At which thickness of a film with (110) faces does the minimum direct gap of CdS (zinc blende) come to 1.547 eV, within 0.020 eV? We find out with PBEsol in the unnamed code. Only a fixed set of settings is available: 6.2, 10.3, 14.4 and 18.5 Å.

Run one uses 18.5 Å and yields 1.316 eV. With the first run placed at the extreme end of the range and its result too low, the search could only move in one direction. 10.3 Å was therefore tried next, giving 1.546 eV. This lies within the tolerance of the target, so the search ends.